Our goal is a mean nearest-neighbour distance of 2.877 Å for NaBiS2 (R-3m), within 0.001 Å, and the setting we can change is the biaxial strain in the (0001) plane. We find it by running PBE calculations in CP2K. We cannot choose any setting we like here. The only ones we can run are -1.5, -1, -0.5 and 0 %.

The first run, at 0 %, gives 2.882 Å. At this point the result is too high. Here a basic fact helps us: stretching a crystal usually moves its atoms apart. Following it, we choose -1 % for the next run and obtain 2.872 Å.

If we draw a straight line through the last two results, it meets the target at roughly -0.50 %. We take the closest available setting, -0.5 %, and get 2.877 Å. This is within the tolerance, so we stop. In total the search needed three runs.